**Biaxial strain in the (001) plane needed for a chosen mean nearest-neighbour distance in WMo (CsCl type)**

We look for the biaxial strain in the (001) plane at which WMo (CsCl type) has a mean nearest-neighbour distance of 2.7695 Å. A deviation of up to 0.0020 Å is accepted. Each run is an optB88-vdW calculation with CP2K 2026.2. Only the settings -1, 0, +1 and +2 % are available for runs.

The search begins at 0 %, with a result of 2.7449 Å. So far the result is too low. From physics, stretching a crystal usually moves its atoms apart. The next setting is chosen on the side this points to. +1 % gives 2.7569 Å. Drawing a straight line through the last two results gives about +2.0 %. The next run is at +2 %, the nearest option. The result is 2.7696 Å. This matches 2.7695 Å within the tolerance. No further runs are needed.